# Finding a crystal with a given band gap among crystals that contain nitrogen

Which of 15 crystals that contain nitrogen has a band gap of 3.30 eV, within 0.10 eV? The band gap is calculated for one candidate at a time, with LDA in SIESTA. The crystal structures were relaxed beforehand with a different method, PBEsol.

The mean atomic mass of each candidate is already known:

```
candidate           mean atomic mass (u)
Y2InN3 (Immm)                         56
Al2GaBN4 (Cm)                         24
ZrTiN2 (P2/m)                         42
Hf2TiCrN4 (Pmm2)                      64
Sc2AlGa3PN5 (P3)                      36
TiSi2GeN4O2 (P1)                      26
TaNO (C2/m)                           70
Si3Ge3N8 (P-6)                        30
Sc2Nb2CN3 (R-3m)                      41
GaAlN2 (Pmc2_1)                       31
AlB3N4 (P-43m)                        14
Sc4AlInN6 (Pm)                        34
Hf3CN2 (Immm)                         96
Ti2MnFe9N3 (P-3m1)                    46
GeSn2N4 (P2_1/m)                      52
```

We choose by mean atomic mass. For crystals that contain nitrogen, a higher mean atomic mass has mostly gone with a smaller band gap.

The first candidate is ZrTiN2. Its band gap comes out as 0.00 eV. Too low. Next is AlB3N4, whose mean atomic mass is lower (14 u). The result is 3.53 eV. A straight line through the last two results puts the target at a mean atomic mass of about 16 u. Of those left, Al2GaBN4 comes nearest, with 24 u. It gives 3.61 eV. This is further from the target, not closer. So the mean atomic mass is not the only factor. We go on with the search after Al2GaBN4. To bring the value down toward the target, a higher mean atomic mass was tried: Si3Ge3N8, at 30 u, which gave 3.29 eV. Si3Ge3N8 gives 3.29 eV, within the tolerance. Done after four runs.